## The biaxial strain in the (001) plane needed for a target density in Al4CoNiRu2 (Cmmm)

For Al4CoNiRu2 (Cmmm) we search for the biaxial strain in the (001) plane that gives a density of 7.109 g/cm³ within 0.010 g/cm³. Each run is a PBEsol calculation in CP2K. Runs are possible only at -3, -2, -1 and 0 %.

The first run, at -1 %, gives 7.189 g/cm³. The value so far is too high. Since stretching a crystal usually lowers its density, the next setting to try is 0 %, which gives 7.112 g/cm³. That is within the tolerance, so the search ends here.